Which of the 12 crystals of space group P-3m1 has a density of 6.382 g/cm³, to within 0.300 g/cm³? The density is calculated for one candidate at a time with PBEsol in VASP. Each candidate's mean atomic mass has already been determined and is shown in the following table.

| candidate | mean atomic mass (u) |
|---|---|
| Pd2Pb3 | 166.89 |
| CoPt2Si6 | 68.62 |
| Al2Mo4CN | 57.97 |
| CuAgB2C2 | 36.18 |
| HfCrSb2 | 118.50 |
| Ca2NCl | 32.40 |
| CdCu2SnO4 | 52.78 |
| Fe3Pd | 68.49 |
| Ni2Au7Sn2Sb | 154.61 |
| WMo2 | 125.25 |
| BaCd2P2 | 84.82 |
| Ti2CrN3 | 31.63 |

In earlier results for crystals of space group P-3m1, crystals whose mean atomic mass is higher mostly have a density that is higher as well. This trend steers the search. The search starts with Fe3Pd. Its density comes out at 9.149 g/cm³. As the value exceeds the target, a crystal with a lower mean atomic mass is chosen next. This is Ti2CrN3, at 31.63 u, and the result is 5.844 g/cm³. Linear estimate for the mean atomic mass at the target: about 37.63 u. Nearest remaining candidate: CuAgB2C2, at 36.18 u, giving 6.239 g/cm³. The value is close enough to 6.382 g/cm³, so this is the crystal required.